## Adjustment of biaxial strain in its plane to obtain a given band gap in GaInSe2 (single layer)

At which biaxial strain in its plane does the band gap of GaInSe2 (single layer) come to 1.53 eV, within a tolerance of 0.02 eV? This is established through calculations with r2SCAN using GPAW. The set of permitted settings comprises 0, +0.75, +1.5 and +2.25 % and nothing beyond these.

The first run, at +1.5 %, gives 1.66 eV. As the value is too high and the direction of change is not yet known, a second run at +2.25 % is performed, with a result of 1.52 eV.

With this result the target of 1.53 eV is met within the tolerance, and the search is complete. Interpolating between the calculated points, the target of exactly 1.53 eV would be reached at approximately +2.196 %.